Which of 14 crystals of two elements has a band gap of 0.40 eV, within 0.07 eV? We calculate the band gap for one candidate at a time, with PBE+SOC in GPAW. The crystal structures were relaxed beforehand with PBEsol.

We start from the mean atomic mass, which is known for all candidates:

\begin{tabular}{lrr}
\hline
candidate & structure & mean atomic mass (u) \\
\hline
Si3Ge & R3m & 39.22 \\
Ca2Sn & P6\_3/mmc & 66.29 \\
AgPt3 & Cmmm & 173.28 \\
WO3 & P4/nmm & 57.96 \\
ZnSe & wurtzite & 72.18 \\
GaAs & zinc blende & 72.32 \\
TiO2 & P4\_2/nmc & 26.62 \\
In4Cu & C2/m & 104.57 \\
AlAs & wurtzite & 50.95 \\
NiCu5 & P-6m2 & 62.74 \\
AgCl & rock salt & 71.66 \\
YTe & WC type & 108.25 \\
SnO2 & P4\_2/nmc & 50.24 \\
TiRu & P4/nmm & 74.47 \\
\hline
\end{tabular}

We choose the next candidate with a rule from earlier results. For crystals of two elements, the band gap is mostly smaller when the mean atomic mass is higher.

The search begins with TiO2, which gives 2.47 eV. This is too high. So we pick a crystal with a higher mean atomic mass: YTe, with 108.25 u. It gives 0.00 eV. Linear estimate puts the mean atomic mass at about 95.03 u, so In4Cu (104.57 u) is next. It gives 0.00 eV. The result is too low. A crystal with a lower mean atomic mass should help. We choose GaAs, at 72.32 u, and get 0.43 eV. So this is the crystal we were looking for.